For LiBiBr2Cl2 (Cmmm), we look for the number of layers that brings the minimum direct gap to 3.689 eV, within 0.020 eV. Each setting is calculated with r2SCAN+rVV10, using the unnamed code. The calculations are limited to 1, 2, 3 and 5 layers, and no other settings are possible.

The first run, at 3 layers, gives 3.302 eV. Too low. One run alone does not tell which way to move, so a second run follows at 5 layers, giving 3.293 eV.

Wrong direction. A run at 1 layer, on the opposite side, gives 3.680 eV. With this, the target 3.689 eV is met within the tolerance. The search is complete.